We want the biaxial strain in the (0001) plane at which FeCoSn2 (P6/mmm) has a volume per atom of 18.37 Å³, give or take 0.06 Å³, and find it with PBE in VASP 6.6.1. Only the settings 0, +1.2, +2.4 and +3.6 % are available for runs.

A first calculation at 0 % yields 17.57 Å³. The value so far is too low. Since stretching a crystal usually gives it more volume, the next run moves to +2.4 %, which gives 18.22 Å³.

The last step went the right way but not far enough, so the next run is at +3.6 %, further on. It gives 18.54 Å³. Between the neighbouring settings +2.4 % and +3.6 % the result crosses 18.37 Å³, but neither run is within the tolerance, so no available setting will do. The closest result is 18.22 Å³, from +2.4 %. A linear estimate places the target at about +3.0 %.